Searching films that contain indium for a target ionisation energy

Target: an ionisation energy of 5.273 eV, within 0.030 eV, among 13 films that contain indium. Candidates were calculated one by one with PBE in the unnamed code. For each candidate, the band gap from earlier calculations is as follows:

```
candidate	crystal structure	film	band gap (eV)
Al3In3Sb2AsP3(10-10)	P31m	6.3 Å	0.6
ScInCdO4(11-20)	R3m	5.2 Å	1.3
AlIn4Sb3As2(11-20)	R3m	9.0 Å	0.8
AlGaIn2P4(11-20)	P3m1	6.1 Å	1.2
Al2Ga2InSb5(11-20)	R3m	6.7 Å	0.2
GaIn2As2N(100)	Imm2	3.9 Å	1.5
AlInBiAs(11-20)	R3m	11.2 Å	0.4
Al2InAs3(010)	Imm2	18.7 Å	0.9
AlIn2As2N(100)	Imm2	3.8 Å	0.7
AlGa2In2As5(11-20)	R3m	4.2 Å	1.6
Ga3InSb4(11-20)	R3m	8.9 Å	0.6
In5As4N(11-20)	R3m	4.2 Å	1.4
InP(110)	zinc blende	6.3 Å	0.7
```

Among earlier results for films that contain indium, those with a larger band gap mostly have a higher ionisation energy, which guides the choice here.

The search starts with Al3In3Sb2AsP3(10-10), giving 5.116 eV. That is too low, so next is a crystal with a larger band gap: AlIn4Sb3As2(11-20), at 0.8 eV. It gives 4.748 eV. AlIn4Sb3As2(11-20) does not follow the rule of thumb: its result lies further from the target, so the band gap alone is not enough. We continued. Since the value falls short, we chose GaIn2As2N(100), with a larger band gap of 1.5 eV, and obtained 5.293 eV. This crystal matches the target of 5.273 eV, and the search stops.